## A target refractive index among crystals that contain nitrogen

Which of 13 crystals that contain nitrogen has a refractive index of 2.97, within 0.03? To answer this, r2SCAN calculations are run in the unnamed code on one candidate after another.

For each candidate, the band gap is already known from earlier calculations. These values are listed below.

```
candidate,structure,band gap (eV)
ScInN2,Pmn2_1,1.872
AlGa4N5,I-4m2,2.584
Ti3GeN4O2,P1,2.647
YSc4InN6,Cm,1.048
SiN,Pnnm,2.050
Si3Ge3N8,Pm,3.871
Y2Sc2Ga3N7,Imm2,1.381
AlGa5N6,R3,2.748
AlGa3In2N6,P31m,1.658
Ca2LiMg2B3N6,Fmmm,2.553
ThCN,C2/m,1.655
ScInN2,R3m,1.603
SiSn2N4,P2_1/m,1.532
```

Among crystals that contain nitrogen, earlier results show that those with a larger band gap mostly have a lower refractive index. This trend guided the choice of candidates.

The first candidate is Si3Ge3N8, and its refractive index comes out as 2.09.

As this is below the target, the next candidate is SiSn2N4, whose band gap of 1.532 eV is smaller. Its calculation yields 2.27.

With the result too low, YSc4InN6 is chosen next for its smaller band gap of 1.048 eV. It gives 2.96.

The result agrees with the target of 2.97 within the tolerance, and the search among the crystals ends here.